This part searches for a value of the strain along [010] under uniaxial stress that brings the uniaxial stress of Nb2O5 (C2/c) to -2.6 GPa. Results within 0.2 GPa count as a match. The method is r2SCAN, and the program is the unnamed code. The calculations can only be done at -1.6, -0.8, +0.8 and +1.6 %.

At +1.6 %, the first run gives 2.4 GPa.

So far the result is too high. Since more stretching needs more tensile stress, the next setting should be +0.8 %. The run with +0.8 % gives 1.2 GPa.

The last two runs define a straight line. This line reaches the target at roughly -1.73 %. The run at the nearest setting, -1.6 %, gives -2.6 GPa.

The target of -2.6 GPa is met within the tolerance. The search took three runs.